Here we look for a strain along [010] under uniaxial stress that brings the mean nearest-neighbour distance of HfTi2WO8 (Cm) to 1.9034 Å. The tolerance is 0.0010 Å. The runs use r2SCAN in the unnamed code. Only a fixed set of settings can be run: 0, +1.5, +3 and +4.5 %.

The first try is at 0 %, and it gives 1.9008 Å. The last value was too low. Since stretching a crystal usually moves its atoms apart, the right move is toward +1.5 %. The result there is 1.9057 Å. The settings 0 % and +1.5 % are neighbours, and the target of 1.9034 Å lies between their results. Neither result is within the tolerance, though. The closest is +1.5 %, with 1.9057 Å. A straight line between the two results reaches the target at about +0.8 %.